**Adjusting the strain along [111] under uniaxial stress to reach a wanted minimum direct gap in Si (diamond)**

Exercise: find the strain along [111] under uniaxial stress for which the minimum direct gap of Si (diamond) equals 1.129 eV to within 0.020 eV. We use SCC-DFTB, as implemented in DFTB+. The calculations are limited to the settings -0.8, 0, +0.8 and +1.6 %.

A first calculation at +1.6 % yields 1.092 eV. A first result below the target at the outermost setting leaves only one direction open. The search therefore turns to +0.8 % and finds 1.187 eV. The results for +0.8 % and +1.6 % lie on either side of 1.129 eV. These two settings are neighbours. Neither is within the tolerance. We therefore keep +1.6 %, whose result is 1.092 eV. The target would be reached at about +1.29 % on a straight line between them.